This search goes through 10 crystals of space group I-42d to find a band gap of 3.49 eV within 0.08 eV. The calculations use SCAN in VASP, one candidate at a time. All crystal structures had previously been relaxed using PBE. The mean atomic mass of each candidate is already known and is listed below.

```
candidate  mean atomic mass (u)
La4PbSb2                    144
HfSi2N4                      42
Si2GeN4                      26
TiSi2N4                      23
MgGeP2                       40
ZnBeSe2                      58
MgSiN2                       20
TiSn2N4                      49
AlAgSe2                      73
AlCuS2                       39
```

The choice of candidates is guided by earlier results for crystals of space group I-42d. In these, the band gap is mostly smaller when the mean atomic mass is higher.

The search starts with AlCuS2, which gives 2.09 eV.

This result is too low, so the next candidate should have a lower mean atomic mass. It is MgSiN2, with a mean atomic mass of 20 u, and gives 4.00 eV.

A linear estimate gives a mean atomic mass of about 25 u. Among the remaining candidates, Si2GeN4 comes closest at 26 u. It gives 3.51 eV.

Si2GeN4 meets the target with 3.51 eV after three runs.